**Finding the biaxial strain in the (0001) plane at which MoSiC2 (P6_3mc) reaches a target in-plane stress**

Calculations with PW91 in VASP were used to determine the biaxial strain in the (0001) plane at which MoSiC2 (P6_3mc) attains an in-plane stress of -4.690 GPa, within 0.900 GPa. Only the settings -2, -1, +1 and +2 % are accessible in the present set of runs.

Starting from +1 %, we obtain 4.383 GPa. At this stage the result was too high. It is known that more stretching needs more tensile stress, so -2 % was chosen next, giving -9.528 GPa. Linear estimation from the last two results places the target near -1.0 %, so we ran -1 %, which yields -4.624 GPa. The result agrees with the target of -4.690 GPa within the tolerance, so the search stopped here.